### Candidates among crystals that contain niobium with a prescribed formation energy

Sought: a crystal among 14 crystals that contain niobium whose formation energy is -0.83 eV/atom, within 0.09 eV/atom. The formation energy is obtained with r2SCAN in the unnamed code, for one candidate at a time. The following table gives the known mean atomic mass of each candidate.

```
candidate            mean atomic mass (u)
Nb2GaC (R3m)                        66.89
NbAuN2 (R-3m)                       79.47
TiNbGe4 (F222)                      71.88
Nb3CN2 (C2/m)                       53.12
Nb2Al3Ir (P6_3/mmc)                 76.50
HfNb2CN2 (I4/mmm)                   67.39
ZrNb2C3 (P-3m1)                     52.18
YNbSiGeO8 (I-4m2)                   34.21
TiNbMo2N4 (P3m1)                    48.59
LiZrNbAu (Pmm2)                     97.01
HfNb3CN3 (Amm2)                     63.91
HfNbCN (P4/mmm)                     74.35
CsKNb2O6 (P4/mmm)                   45.38
Ta3NbC4 (I4/mmm)                    85.47
```

Among crystals that contain niobium, a higher mean atomic mass has mostly been found together with a higher formation energy in earlier results, and the selection was guided accordingly.

The search begins with TiNbMo2N4, which gives -0.95 eV/atom.

With the result too low, ZrNb2C3 is taken next, as its mean atomic mass of 52.18 u is higher. It gives -0.84 eV/atom.

The target of -0.83 eV/atom is matched within the tolerance by this crystal, and the search was closed after two runs.